Search among 16 crystals of space group P-4m2 for a minimum direct gap of 2.7 eV, within 0.1 eV. Each minimum direct gap is calculated separately, with PBE in Quantum ESPRESSO. Below is the mean nearest-neighbour distance for each candidate, taken from earlier calculations.

```
candidate  mean nearest-neighbour distance (Å)
ScAlGa2N4                               1.9744
AlGa3P4                                 2.3823
ScNbO4                                  2.0133
Mg2SeS                                  2.5091
ScTaO4                                  2.0159
SiPbC2                                  2.0262
ZnCdTe2                                 2.7363
Al2AsP                                  2.4180
RbMgScN2                                2.3429
AlInP2                                  2.4433
Ga2PN                                   2.1271
B2SbAs                                  2.1606
ZnCdSe2                                 2.5439
LuNbN2F2                                2.0534
GaAlN2                                  1.9236
LiInTe2                                 2.7756
```

Among crystals of space group P-4m2, earlier results link the two properties. When the mean nearest-neighbour distance is larger, the minimum direct gap is mostly smaller. The choice follows this.

The first candidate is ScNbO4. Its minimum direct gap comes out at 2.1 eV. The value falls short. The choice moves to a smaller mean nearest-neighbour distance: GaAlN2, at 1.9236 Å. It gives 2.7 eV. This is the crystal that was sought.